## Lattice parameter b of Ga3In2As5 (C2) as a function of share of As replaced by N

This memo describes a search for the share of As replaced by N at which Ga3In2As5 (C2) has a lattice parameter b of 4.927 Å, with a tolerance of 0.060 Å. The calculations use PET-MAD-S 1.6 in UPET. Only the following settings can be evaluated: 0, 40, 60, 80 and 100 %.

The first run, at 0 %, gives 5.850 Å.

With the first run at the limit of the range giving too high a value, the remaining settings all lie on one side of it. Of these, 60 % is taken next. The result is 5.204 Å.

A straight line through the last two runs reaches the target at about 86 %. The nearest available setting is 80 %, which gives 4.963 Å.

This meets the tolerance, and the search is complete after three runs.